The mean nearest-neighbour distance of Ge (diamond) as a function of the strain along [110] under uniaxial stress

We determine, through calculations with PBE in VASP 6.6.1, the strain along [110] under uniaxial stress at which the mean nearest-neighbour distance of Ge (diamond) equals 2.493 Å within 0.001 Å. Because the runs could be performed only at -3.6, -2.4, -1.2 and 0 %, the search for the wanted value is restricted to these settings.

At 0 %, the initial run gives 2.504 Å. The value so far was too high. Because stretching a crystal usually moves its atoms apart, the next run used -1.2 %, which gave 2.493 Å. The result falls within the tolerance, which ends the search after two runs.